Matching a wanted Debye temperature within crystals with the cubic perovskite structure

The task is to pick out, from 8 crystals with the cubic perovskite structure, one with a Debye temperature of 337 K within 10 K. The candidates are calculated singly with MACE-MPA-0 in MACE 0.3.16. Here is the volume per atom of every candidate, as found in earlier calculations.

<table>
<tr><th>candidate</th><th>volume per atom (Å³)</th></tr>
<tr><td>SrHfO3</td><td>14.197</td></tr>
<tr><td>SrHfS3</td><td>24.482</td></tr>
<tr><td>MgPbO3</td><td>14.554</td></tr>
<tr><td>YGaO3</td><td>11.337</td></tr>
<tr><td>CsSbO3</td><td>14.701</td></tr>
<tr><td>AlGaO3</td><td>10.226</td></tr>
<tr><td>YTiO3</td><td>11.849</td></tr>
<tr><td>SrHfSe3</td><td>28.040</td></tr>
</table>

In earlier results for crystals with the cubic perovskite structure, those with a larger volume per atom have tended to show a lower Debye temperature, and we use that to choose the next candidate. First up is YGaO3, with a Debye temperature of 580 K. Too high. Going to a larger volume per atom, we tried SrHfS3 (24.482 Å³) and got 316 K. Since we fell short, the next candidate is CsSbO3, whose volume per atom is smaller at 14.701 Å³. It comes out at 434 K. We are stopping the search at this point. Based on what we have computed and on the rule we followed, the wanted volume per atom lies somewhere between 14.701 Å³ and 24.482 Å³. None of the candidates still untried sits in that interval. For the record, SrHfS3's value of 316 K was the closest we got.